Screening crystals of space group P-3m1 by maximum zone-centre phonon frequency without LO shift

Which of 11 crystals of space group P-3m1 has a maximum zone-centre phonon frequency without LO shift of 179.9 cm⁻¹, within 20.0 cm⁻¹? We calculate the maximum zone-centre phonon frequency without LO shift candidate by candidate with r2SCAN in the unnamed code. The table below lists the mean nearest-neighbour distance of each candidate from earlier calculations.

```
candidate,mean nearest-neighbour distance (Å)
AlCu2Ru,2.58
ScAlAg2O4,2.04
TiNbC2,2.24
Ga3Cu2,2.47
Al2W4CN,2.32
TaNb2C3,2.23
CuAgSb2,2.73
YAl2Si2,2.59
HfTi2CN2,2.17
TaMo2C2N,2.17
Cu2Sn3,2.68
```

Among crystals of space group P-3m1, a larger mean nearest-neighbour distance has mostly gone together with a lower maximum zone-centre phonon frequency without LO shift in earlier results, and the search makes use of this. The first candidate is HfTi2CN2, and its maximum zone-centre phonon frequency without LO shift comes out as 618.7 cm⁻¹. Since the result is too high, we go to a larger mean nearest-neighbour distance: YAl2Si2, at 2.59 Å, gives 381.8 cm⁻¹. This is too high, so we take a crystal with a larger mean nearest-neighbour distance next: CuAgSb2, whose mean nearest-neighbour distance is 2.73 Å. It gives 171.3 cm⁻¹. The result lies within the tolerance. We take this crystal as the answer and end the search.